The question addressed here is which biaxial strain in the (0001) plane gives AlN (wurtzite) a band gap of 3.90 eV, to within 0.02 eV. Runs are carried out with PBEsol in GPAW. Only the settings -1, -0.5, 0, +0.5 and +1 % are available for these runs.

At 0 %, the starting point, the result is 4.06 eV. This is above the target, and a single run does not show which way to move, so a second run is made at +0.5 %. It gives 3.96 eV. On a linear estimate from the two most recent runs, the target lies near +0.80 %. A run at +1 %, the nearest available setting, gives 3.86 eV. None of the available settings gives a result within tolerance. The nearest is +1 %, at 3.86 eV. The target, 3.90 eV, lies between the results for the neighbouring settings +0.5 % and +1 %, and a straight line between these reaches it at about +0.80 %.